The aim was to find, among 13 crystals that contain zinc, one whose effective hole mass is 0.49 mₑ to within 0.08 mₑ. I used PBEsol in CP2K and calculated one candidate at a time. The crystal structures come from an earlier relaxation with r2SCAN. Earlier calculations give the band gap of all candidates, as listed below.

| candidate | structure | band gap (eV) |
|---|---|---|
| Zn2CdS3 | Cmc2_1 | 1.56 |
| ZnAl2SnN4 | Pm | 0.95 |
| ZnCd3SeS3 | Pm | 0.97 |
| ZnAu2O4 | I4_1/a | 1.27 |
| ScZn3InO6 | R3m | 1.00 |
| Zn2CdTe3 | Cmc2_1 | 0.84 |
| ZnSiO3 | Imm2 | 2.47 |
| Zn4TeSe2S | P1 | 0.64 |
| CaZnC2O6 | R-3 | 3.97 |
| ZrZnN2 | P3m1 | 2.07 |
| Zn2SiSnO6 | R3 | 2.08 |
| Zn3Te2S | Cmc2_1 | 1.29 |
| Zn2CdSe3 | Cmc2_1 | 0.82 |

Among crystals that contain zinc, earlier results show that those with a larger band gap mostly have a larger effective hole mass. I used this to guide the choice.

My first calculation was for ZnCd3SeS3. The result is 0.28 mₑ.

That is too low, so I turned next to a crystal with a larger band gap: Zn3Te2S, whose band gap is 1.29 eV. It gives 0.28 mₑ.

The result lies below the target, so the next candidate was Zn2CdS3, with a larger band gap of 1.56 eV. Its result is 0.37 mₑ.

A straight line through the last two results puts the target at a band gap of about 1.92 eV. Of the remaining candidates, ZrZnN2 comes nearest, at 2.07 eV. It gives 0.45 mₑ.

I therefore take this crystal as the answer to the search, after four runs in total.